GaInSb2 (P3m1) and share of Sb replaced by Te: a step-by-step search for a wanted lattice parameter c

Suppose we want the lattice parameter c of GaInSb2 (P3m1) to be 7.3895 Å, within 0.0005 Å. At which share of Sb replaced by Te does this happen? We find out through calculations with MACE-MPA-0, run in MACE. Only 0, 5.56, 12.5 and 25 % are available as settings for the runs, and any answer must be chosen from among them.

The first run is made at 25 % and gives a value of 7.3804 Å.
Since the first run sat at the edge of the available settings and its value was too low, all remaining candidates lie on one side. Of these, 12.5 % comes next, and it gives 7.3836 Å.
The value moved toward the target without reaching it, so we take a further step to 5.56 %. The result is 7.3878 Å.
We moved the right way, but the target has not been reached yet. The next run, further on at 0 %, gives 7.3897 Å.
The result lies within the tolerance, which means the search is finished. Reaching 7.3895 Å took four runs.

Before moving on, let us collect the runs we have just described in one table, keeping the order in which they were done.

| share replaced (%) | c (Å) |
|---|---|
| 25 | 7.3804 |
| 12.5 | 7.3836 |
| 5.56 | 7.3878 |
| 0 | 7.3897 |